**Identifying one of the point defects in crystals that contain gallium with a specified change in volume per atom**

Of 11 point defects in crystals that contain gallium, the one whose change in volume per atom equals -1.157 % to within 0.100 % is to be identified. Calculations are done singly, with rVV10 using the unnamed code.

Earlier calculations provide the distance to the site's neighbours for every candidate, as given in the following table.

| candidate | crystal structure | defect | mean distance to neighbours (Å) |
|---|---|---|---|
| GaIn3Se3S | P3m1 | Si-doped, cell of 32 atoms | 2.49 |
| Ga4Te3S | Cm | Fe-doped, cell of 32 atoms | 2.55 |
| Ga3InSe4 | P3m1 | Sn-doped, cell of 32 atoms | 2.74 |
| Ga2SnI6 | R3 | Pb-doped, cell of 36 atoms | 3.30 |
| GaSe | P6_3/mmc | Ni-doped, cell of 32 atoms | 2.35 |
| Al3Ga5Se4S4 | P3m1 | P-doped, cell of 48 atoms | 2.34 |
| Ga8Se5S3 | P3m1 | Te-doped, cell of 48 atoms | 2.68 |
| Al2GaTe3 | C2/m | Si-doped, cell of 36 atoms | 2.60 |
| GaS | R-3m | Bi-doped, cell of 52 atoms | 2.68 |
| Ga2GeSb2Te7 | P3m1 | Ti-doped, cell of 48 atoms | 2.84 |
| AlGa5In2Se8 | P3m1 | Hg-doped, cell of 64 atoms | 2.68 |

Previous results for point defects in crystals that contain gallium point to a common tendency, namely that a larger distance to the site's neighbours mostly accompanies a larger change in volume per atom. This informs the choice.

1. For Hg-doped AlGa5In2Se8, the first candidate, the calculation gave 0.030 %.
2. As the value is too high, the search moved to a smaller distance to the site's neighbours, choosing Ni-doped GaSe (2.35 Å). The calculation gave -1.180 %.

The result matches the target of -1.157 %, so this is the crystal that was looked for. The search took two runs.